Using Quantum ESPRESSO with PW91, the search determines the pressure at which the volume per atom of LuNbO4 (P-4m2) equals 11.08 Å³, within a tolerance of 0.02 Å³. The available settings are 0, 1.5, 3, 4.5 and 6 GPa, and runs at any other setting are not possible.

At 0 GPa, the starting point, the result is 11.20 Å³.

It is known that pressure lowers the volume per atom. With the value so far too high, the workflow continues on the side this indicates and calculates 1.5 GPa, which yields 11.09 Å³.

With this, the target of 11.08 Å³ is met within the tolerance, and no further runs are needed.